Target: a band gap of 1.060 eV ± 0.020 eV for PbSnS2 (single layer). Runs with PBEsol in the unnamed plane-wave code vary the share of S replaced by Se until the target is met. Runs are possible only at 0, 25, 50, 75 and 100 %.

The first run, at 75 %, gives 1.026 eV. That is too low. One run does not show which way to go, so a second run follows at 50 %. It gives 1.071 eV. This lies within the tolerance, so the search ends after two runs. Between the runs, an interpolation puts exactly 1.060 eV at about 56.1 %.